## Which strain along [0001] under uniaxial stress gives TiSnPb2O6 (R3m) the wanted effective electron mass

The goal is the strain along [0001] under uniaxial stress that brings the effective electron mass of TiSnPb2O6 (R3m) to 0.808 mₑ, with a tolerance of 0.010 mₑ. The runs use LDA in VASP 6.6.1. A relaxation with PBE precedes these calculations and supplies the crystal structures. The search is limited to the settings -1.6, -0.8, 0, +0.8 and +1.6 %.

Starting at 0 %, the calculation gives 0.912 mₑ. The value lies above the target. A single run gives no direction, so we try +1.6 % next and obtain 1.013 mₑ. A straight line through the last two runs reaches the target at about -1.65 %. The nearest available setting is -1.6 %, which gives 0.812 mₑ. This value falls within the tolerance, and the search concludes.